Picking a crystal by its elastic constant C13 from among crystals of space group P3m1

Among 10 crystals of space group P3m1, I looked for an elastic constant C13 of 90.01 GPa to within 3.00 GPa, calculating one candidate at a time with SevenNet-0 in SevenNet. Earlier calculations already give the volume per atom of each candidate, and I have collected them in the table below.

| candidate | volume per atom (Å³) |
|---|---|
| GaB3Sb2As2 | 18.05 |
| BaSiCO | 16.32 |
| FeCo2Ni | 10.35 |
| AlIn2Bi3 | 38.14 |
| LuScO3 | 12.03 |
| YScN2 | 15.63 |
| AlGaInN3 | 12.76 |
| Si7GeC8 | 10.71 |
| Al2InB3N6 | 8.97 |
| Zn5PbTe6 | 31.87 |

To pick the next candidate, I leaned on a pattern seen in earlier results for crystals of space group P3m1: where the volume per atom is larger, the elastic constant C13 is mostly lower.

1. First up is Si7GeC8, with an elastic constant C13 of 93.08 GPa.
2. The value is too high, so the next candidate has a larger volume per atom: AlGaInN3, at 12.76 Å³, giving 89.27 GPa.

At 89.27 GPa, AlGaInN3 hits the target. I needed two runs to get there.